## The transverse speed of sound of crystals that contain oxygen: a targeted screening

The task is to find, among 12 crystals that contain oxygen, a crystal with a transverse speed of sound of 2.343 km/s to within 0.090 km/s. Each candidate is calculated in turn with LDA in SIESTA 5.4.2.

The table below gives the volume per atom of each candidate, taken from earlier calculations.

| candidate | structure | volume per atom (Å³) |
|---|---|---|
| BaNbO3 | cubic perovskite | 13.307 |
| ScNbSiGeO8 | I-4m2 | 10.577 |
| BaPbO3 | Imma | 15.620 |
| BaSrW2O8 | I-4 | 14.864 |
| BaSnSO6 | F-43m | 12.201 |
| TaAgO3 | cubic perovskite | 12.009 |
| MgBe3O4 | Pm | 7.865 |
| ScTaPb2O6 | P4/mmm | 12.971 |
| Zn3CdO4 | Pm-3m | 10.297 |
| BiO2 | C2/c | 13.994 |
| KNbO3 | R3m | 12.482 |
| Mg2ZnCdO4 | P4/mmm | 10.291 |

Among crystals that contain oxygen, a larger volume per atom has mostly gone with a lower transverse speed of sound in earlier results, which helped direct the search. The search starts with BaSnSO6, for which the transverse speed of sound is 4.100 km/s. This is too high, so a crystal with a larger volume per atom comes next: BaPbO3, whose volume per atom is 15.620 Å³. It gives 2.000 km/s. From the last two results, a linear estimate suggests a volume per atom of about 15.062 Å³. Among the remaining crystals, BaSrW2O8 (14.864 Å³) lies nearest and gives 2.129 km/s. The straight line through the last two points reaches the target at a volume per atom near 13.610 Å³, and BaNbO3, whose volume per atom of 13.307 Å³ is closest among those left, yields 3.921 km/s. A linear estimate from the last two results places the target near a volume per atom of 14.678 Å³, so we take BiO2, the closest remaining candidate at 13.994 Å³, which yields 2.374 km/s. Since this result lies within the tolerance, the crystal is the one sought, and no further candidates were needed.